## Finding the pressure that gives CdS (zinc blende) a chosen band gap

Problem: find the pressure for which the calculated band gap of CdS (zinc blende) lies within 0.01 eV of 1.56 eV. Method: r2SCAN, in Quantum ESPRESSO. A relaxation with PBEsol preceded these calculations and provided the crystal structures. Only the following settings are available for runs: 0, 1, 2 and 4 GPa.

The run at 0 GPa comes first and gives 1.44 eV.

An initial calculation at the limit of the range gave a value below the target. Only settings in one direction are therefore left, and 2 GPa follows with 1.50 eV.

From a straight line through the last two points we estimate 4.0 GPa. The closest setting available is 4 GPa, giving 1.56 eV.

We have reached the target of 1.56 eV within the tolerance, which ends the search.